# Choosing a crystal with a set density from a group of crystals of two elements

The question was which of 14 crystals of two elements would reach a density of 3.180 g/cm³, to within 0.400 g/cm³. To answer it, the density was calculated for one candidate after another with PBE, using the unnamed code. For all candidates, the mean atomic mass was already available, as shown in the table.

```json
[
  {"candidate": "SnTe (Cccm)", "mean atomic mass (u)": 123.16},
  {"candidate": "SiAs3 (Cu3Au type)", "mean atomic mass (u)": 63.21},
  {"candidate": "Ge3F2 (P-3m1)", "mean atomic mass (u)": 51.18},
  {"candidate": "CdSe (C2)", "mean atomic mass (u)": 95.69},
  {"candidate": "MnO (Amm2)", "mean atomic mass (u)": 35.47},
  {"candidate": "CaBe2 (I4/mmm)", "mean atomic mass (u)": 19.37},
  {"candidate": "Sn3I2 (P-3m1)", "mean atomic mass (u)": 121.99},
  {"candidate": "NaI (Pmma)", "mean atomic mass (u)": 74.95},
  {"candidate": "Re2Sb (Pnnm)", "mean atomic mass (u)": 164.73},
  {"candidate": "InW (zinc blende)", "mean atomic mass (u)": 149.33},
  {"candidate": "AlH (Fmmm)", "mean atomic mass (u)": 13.99},
  {"candidate": "Hf3H (Pnma)", "mean atomic mass (u)": 134.12},
  {"candidate": "HgPd2 (P6/mmm)", "mean atomic mass (u)": 137.81},
  {"candidate": "ZnC4 (P6/mmm)", "mean atomic mass (u)": 22.68}
]
```

The choice was guided by earlier results for crystals of two elements, in which a higher mean atomic mass was mostly found together with a higher density.

1. First, SiAs3 was calculated, giving a density of 5.659 g/cm³.
2. This was too high, so a crystal with a lower mean atomic mass was chosen next: ZnC4, whose mean atomic mass was 22.68 u. It gave 3.065 g/cm³.

The result was within the tolerance, so this crystal was the one looked for.